We search 10 crystals of space group P-6m2 for a minimum direct gap of 1.95 eV, within 0.06 eV, running PBE in the unnamed plane-wave code on a single candidate at each step.

From earlier calculations, the mean nearest-neighbour distance of every candidate is already known:

```
candidate   mean nearest-neighbour distance (Å)
KSrCO3F                                   1.846
MgZnO2                                    2.025
ScAlBi2O6                                 2.064
La2BeSb2Se                                2.734
GaInAg2O4                                 2.102
La2BeSb2Te                                2.767
La2BeSb2S                                 2.714
Li2GaInO4                                 1.863
Mn2SbCl                                   2.776
GaInCu2O4                                 1.923
```

Among crystals of space group P-6m2, a larger mean nearest-neighbour distance mostly goes with a smaller minimum direct gap, according to earlier results. The search uses this to choose among the candidates.

First, we calculate ScAlBi2O6 and obtain 1.63 eV. Since the value is too low, the next choice is MgZnO2, with a smaller mean nearest-neighbour distance of 2.025 Å. The calculation returns 1.93 eV. That identifies the crystal in question, which ends the search after two runs.